Question: which of 11 crystals that contain germanium has a minimum direct gap of 1.57 eV, within 0.10 eV? The minimum direct gap is calculated for one candidate at a time with revTPSS in VASP 6.6.1.

Known mean nearest-neighbour distance per candidate, taken from previous calculations:

```
candidate,mean nearest-neighbour distance (Å)
Hf2SiGeO8 (Imm2),1.873
Mg4Si2GeSnN8 (P1),1.861
CsGeI2Cl (Pmmm),3.060
Si5Ge (P3m1),2.361
Si2GeC3 (P3m1),1.892
ZrGe2SnO6 (R3m),2.005
Si4Ge3Sn (Pmm2),2.434
GeTe (rock salt),2.970
HfGeO4 (P-42_1m),1.951
SiGe (Cm),2.390
Si3GeO8 (C2/m),1.785
```

The choice of candidate relies on earlier results for crystals that contain germanium, in which a larger mean nearest-neighbour distance mostly came with a smaller minimum direct gap. Run 1: Si4Ge3Sn. Result 0.36 eV. Since the value is below the target, HfGeO4 follows, with its smaller mean nearest-neighbour distance of 1.951 Å. It gives 2.48 eV. The result is too high. The next candidate is Si5Ge, with a larger mean nearest-neighbour distance of 2.361 Å. It gives 1.51 eV. This crystal is the one sought. Search complete.